**Which of the films that contain aluminium has the wanted work function**

The task was to find a crystal with a work function of 4.69 eV, within 0.03 eV, among 12 films that contain aluminium. Calculations used PBE in Quantum ESPRESSO, one crystal after another. Earlier work had computed the mean nearest-neighbour distance for all candidates. The values follow.

| candidate | crystal structure | film | mean nearest-neighbour distance (Å) |
|---|---|---|---|
| Zr2HfAl3Ni3(010) | Amm2 | 11.9 Å | 2.5539 |
| Al3Cu(111) | Cu3Au type | 4.5 Å | 2.7517 |
| TiTaAl4(010) | Amm2 | 7.9 Å | 2.7269 |
| AlAg(11-20) | WC type | 5.9 Å | 2.6607 |
| Al2Cu(101) | I4/mcm | 9.5 Å | 2.5165 |
| Al5Ni2Cu3(110) | P4/mmm | 4.2 Å | 2.5101 |
| AlInBi2(11-20) | R-3m | 6.4 Å | 2.9304 |
| Al2NiPt(100) | Pmn2_1 | 4.1 Å | 2.4878 |
| Al12W(001) | Im-3 | 11.4 Å | 2.7049 |
| Al3Sb2(111) | – | 12 Å, Sb at the surface | 2.8582 |
| Ti3Al2Cu(001) | P2/m | 13.6 Å | 2.6832 |
| AlNi(110) | CsCl type | 12.3 Å | 2.4739 |

Among films that contain aluminium, a larger mean nearest-neighbour distance had mostly gone with a smaller work function in earlier results. We used this to choose. The search began with Al3Sb2(111), which gave 4.09 eV. Below the target. A crystal with a smaller mean nearest-neighbour distance was needed. We took Zr2HfAl3Ni3(010) (2.5539 Å), which gave 3.72 eV. The value for Zr2HfAl3Ni3(010) went the wrong way. Mean nearest-neighbour distance did not explain everything. We kept searching. A candidate with a smaller mean nearest-neighbour distance was needed because the result was too low. Al2NiPt(100), with 2.4878 Å, gave 4.70 eV. That result lay within the tolerance. This was the crystal looked for, found after three runs.